Finding a target effective hole mass among crystals of space group Cm

Among 11 crystals of space group Cm, we looked for one with an effective hole mass of 0.336 mₑ, within 0.070 mₑ. The effective hole mass was calculated with PBE+D3 in CP2K, candidate by candidate. Before these calculations, the structures were relaxed with PBE. We started from earlier results. The table gives the band gap for each candidate.

```json
[
  {"candidate": "Cd3HgSe2S2", "band gap (eV)": 0.302},
  {"candidate": "Al2GaIn3N6", "band gap (eV)": 0.843},
  {"candidate": "Li4SiGeS6", "band gap (eV)": 2.305},
  {"candidate": "Al2Ga2InAs5", "band gap (eV)": 0.497},
  {"candidate": "AlGa5N6", "band gap (eV)": 2.030},
  {"candidate": "Al4GaBN6", "band gap (eV)": 3.454},
  {"candidate": "Al4B3P7", "band gap (eV)": 0.885},
  {"candidate": "K2Na5AgSe4", "band gap (eV)": 0.964},
  {"candidate": "Al4SbAsP2", "band gap (eV)": 0.844},
  {"candidate": "AlGaIn2O6", "band gap (eV)": 1.267},
  {"candidate": "AlGa2SbAs2", "band gap (eV)": 0.315}
]
```

For crystals of space group Cm, earlier data linked band gap and effective hole mass. A larger band gap mostly came with a larger effective hole mass. That guided which candidate we tried. The first candidate was Al2Ga2InAs5. Its effective hole mass came out as 0.094 mₑ. Below the target. A crystal with a larger band gap was needed. We took Al2GaIn3N6 (0.843 eV), which gave 0.339 mₑ. This crystal met the target of 0.336 mₑ. The search ended.